## Search among films that contain niobium for a given density of states near the Fermi level

Among 14 films that contain niobium, one with a density of states near the Fermi level of 0.703 states/eV per atom, within 0.030 states/eV per atom, is sought. The density of states near the Fermi level is obtained with PBE in GPAW, one candidate per run. The following values of the mean nearest-neighbour distance come from earlier calculations on the candidates.

```
candidate         crystal structure                     film  mean nearest-neighbour distance (Å)
TaNb3Mn2(0001)                    –  11 Å, Ta at the surface                                2.637
NbC(10-10)                 P6_3/mmc                    6.4 Å                                2.095
Nb2W5Mo3(100)                     –   8 Å, Nb at the surface                                2.676
TaNbWGe6(001)                     –   14 Å, W at the surface                                2.600
NbMnAs2(10-10)                P-3m1                   12.4 Å                                2.516
Ta3Nb(010)                     Cmmm                    9.4 Å                                2.779
NbAlC2(0001)                      –   9 Å, Al at the surface                                2.126
Nb3Te4(0001)                 P6_3/m                    5.5 Å                                2.736
TiTaNbC3(110)                  I4mm                    8.9 Å                                2.121
NbSi2(0001)                       –  13 Å, Nb at the surface                                2.584
Ta2NbGe6(001)                     –  14 Å, Ta at the surface                                2.623
NbAl2Ni(100)                  I-4m2                    5.7 Å                                2.610
Ta3NbC4(110)                 P4/mmm                    6.7 Å                                2.165
Nb3W3Si8Ge4(010)                  –  12 Å, Ge at the surface                                2.623
```

For films that contain niobium, earlier results link a larger mean nearest-neighbour distance with a higher density of states near the Fermi level in most cases. Candidates are picked on that basis.

The search starts with Nb2W5Mo3(100), which gives 1.128 states/eV per atom. Since the value is above the target, a crystal with a smaller mean nearest-neighbour distance is chosen next. This is NbMnAs2(10-10) (2.516 Å), which gives 0.719 states/eV per atom. This is within the tolerance. The search ends after two runs with this crystal.